**Setting the in-plane stress of Cu3Rh (Cmmm) through adjustment of the biaxial strain in the (001) plane**

Using VASP 6.6.1 with PBEsol, a series of runs is made to locate the biaxial strain in the (001) plane at which the in-plane stress of Cu3Rh (Cmmm) matches -2.3 GPa to within 0.4 GPa. Calculations can be run only at the following settings: -1.5, -0.75, +0.75 and +1.5 %.

A first calculation at +0.75 % returns 2.1 GPa.

The value so far is too high. Since more stretching needs more tensile stress, the next setting lies on the side this indicates, and -0.75 % gives -2.1 GPa.

That lies within tolerance of the target of -2.3 GPa, and the search stops after two runs.